Our task is to find, among 9 crystals of space group P4/nmm, a crystal with an elastic constant C44 of 20 GPa, within 3 GPa. Each candidate gets its own PET-OMAD-S calculation in UPET.

Earlier calculations tell us the mean nearest-neighbour distance of all the candidates. Let us write them down.

| candidate | mean nearest-neighbour distance (Å) |
|---|---|
| SrZnSbF | 2.604 |
| ZrWN | 2.216 |
| HfGeSe | 2.714 |
| AgMo | 2.663 |
| NaBe2Ge2 | 2.453 |
| BaBrF | 2.891 |
| TiWN | 2.162 |
| TaWN | 2.183 |
| TiSiSe | 2.568 |

Earlier results for crystals of space group P4/nmm show that those with a larger mean nearest-neighbour distance mostly have a lower elastic constant C44. We use that to pick which candidate to try. Our first calculation, for TaWN, gives an elastic constant C44 of 152 GPa. That is too high, so we pick a crystal with a larger mean nearest-neighbour distance: BaBrF, at 2.891 Å, which gives 18 GPa. Here we find it: this is the crystal we are after.